The band gap of KBe2BO3F2 (R32) as a function of biaxial strain in the (0001) plane

For KBe2BO3F2 (R32), the biaxial strain in the (0001) plane is sought at which the band gap equals 5.950 eV within a tolerance of 0.010 eV. The band gap is calculated with PBE using VASP. Calculations are available only at -2.25, -1.5, -0.75 and 0 %.

Initially, a run is made at 0 %. It returns 6.037 eV. A value that is too high at the very edge of the range leaves only one direction open. Accordingly, -0.75 % is tried next, with a result of 6.014 eV.

On a linear estimate from the last two points, the target would be met at about -2.84 %. A run at -2.25 %, the nearest setting available, gives 5.929 eV. The results at -2.25 % and -0.75 % lie on either side of the target. A run at -1.5 %, which falls between them, gives 5.979 eV. No available setting meets the target. The results for the adjacent settings -2.25 % and -1.5 % bracket 5.950 eV, yet both fall outside the tolerance. The nearest result is that of -2.25 %, namely 5.929 eV, and a straight line between the two results reaches the target at roughly -1.94 %.